Minimum direct gap of NaLiH2 (P4/mmm) as a function of biaxial strain in the (001) plane

For NaLiH2 (P4/mmm), the biaxial strain in the (001) plane is sought at which the minimum direct gap equals 3.99 eV to within 0.01 eV. Each run uses PBE in CP2K 2026.2. The available settings are limited to -2, -1, 0, +1 and +2 %.

The first run, at 0 %, gives 4.06 eV. The result is too high. With only one point the direction is unknown, so the next run is at +1 %, giving 4.03 eV. The last two runs, joined by a straight line, point to about +2.3 %. At +2 %, the nearest available setting, the result is 3.99 eV. The target value 3.99 eV is reached within the tolerance, which ends the search.